Tuning the ionisation energy of AuPS4 (I-4) by thickness of a film with (100) faces

We look for the thickness of a film with (100) faces that brings the ionisation energy of AuPS4 (I-4) to 5.794 eV, to within 0.030 eV, calculating with PBE in the unnamed plane-wave code. Only the settings 6.6, 9.8, 13.1 and 16.4 Å were available for the calculations.

Starting with 6.6 Å, we get 6.202 eV.

Because the starting setting was already at the edge of the range, a result that is too high leaves the search with only one direction to move in. Trying 9.8 Å next gives 5.885 eV.

The last step went the right way but not far enough, so we go further, to 13.1 Å. It gives 5.796 eV.

That is close enough to the target of 5.794 eV, and the search stops after three runs.